Task: which of 12 crystals that contain phosphorus has a mean nearest-neighbour distance of 2.3973 Å, within 0.0400 Å? We calculate the mean nearest-neighbour distance with SevenNet-0+D3(BJ) in SevenNet, one candidate at a time.

For every candidate, the mean atomic mass is known in advance. Here it is.

```
candidate           mean atomic mass (u)
ZnCdP2S6 (C2)                       43.2
Ti2Cd2P3Cl3 (C2/m)                  52.0
Al4GaSb2P3 (R3m)                    51.4
AgPO3 (Fd-3m)                       37.4
NaPH4O5 (P2_1/m)                    12.5
GaP (zinc blende)                   50.3
GaBP2O8 (P-4)                       22.5
Ga2In2SbAs2P (C2)                   84.0
Li3PSe3S (Cm)                       40.1
Li6PClO5 (F-43m)                    14.5
GaP (wurtzite)                      50.3
Al3GaAs2P2 (Pm)                     45.3
```

This rule holds for crystals that contain phosphorus in earlier results: if the mean atomic mass is higher, the mean nearest-neighbour distance is mostly larger too. It guides the search.

For NaPH4O5, the first candidate, the mean nearest-neighbour distance is 1.2735 Å.

This is too low. So we pick a crystal with a higher mean atomic mass: Ti2Cd2P3Cl3, with 52.0 u. It gives 2.4677 Å.

Too high. We move to a lower mean atomic mass and choose GaP (zinc blende), whose mean atomic mass is 50.3 u. The result is 2.3562 Å.

Too low. We move to a higher mean atomic mass and choose Al4GaSb2P3, whose mean atomic mass is 51.4 u. The result is 2.4225 Å.

The search ends here, after four runs. This is the crystal we looked for.